Question: at which biaxial strain in the (001) plane does the minimum direct gap of Sb2S3 (Pnma) reach 1.014 eV, within 0.020 eV? We answer this with rVV10 calculations in the unnamed code. Runs are only possible at 0, +1.5, +3 and +4.5 %.

Run 1 is at 0 % and gives 1.247 eV. Run one sat at the edge of the available settings. The value it gave was too high. So the search can only move one way from here. Next up is +1.5 %, which gives 1.141 eV.

A straight line through the last two runs reaches the target at about +3.3 %. The nearest available setting is +3 %, which gives 1.023 eV. This matches 1.014 eV within the tolerance. No further runs are needed.

All runs from this page are collected here. They appear in the order they were made.

| strain (%) | minimum direct gap (eV) |
|---|---|
| 0 | 1.247 |
| 1.5 | 1.141 |
| 3 | 1.023 |